We looked for the biaxial strain in the (001) plane at which ScN (rock salt) has a mean nearest-neighbour distance of 2.2395 Å, to within 0.0030 Å, using PBE in Quantum ESPRESSO 7.5. The possible settings were -2.25, -1.5, -0.75 and 0 %, and runs were restricted to these.

Starting at 0 %, we obtained 2.2552 Å.

Because stretching a crystal usually moves its atoms apart and the last result was too high, the next setting followed directly: -1.5 %. Its run gave 2.2213 Å.

Following a straight line through the last two points, the target should be reached near -0.69 %. We used -0.75 %, the nearest available setting, and obtained 2.2382 Å.

That result met the target of 2.2395 Å, and no further runs were made.